At what biaxial strain in its plane does the ionisation energy of GeS (single layer) reach 4.693 eV, within 0.030 eV? Calculations with WC in GPAW 26.7.0 answer the question. These calculations start from structures relaxed with PBEsol. The calculations could be run only at -1.2, 0, +1.2 and +2.4 %.

At +2.4 %, the first calculation yields 5.062 eV. The first run sat at one end of the range of settings, and its result came out too high. That leaves settings on one side only. The next run, at +1.2 %, gives 4.897 eV. By a linear estimate, the target lies near −0.3 %. The next run uses the closest setting, 0 %. It returns 4.713 eV. This result is close enough to the target of 4.693 eV. The search is over after three runs.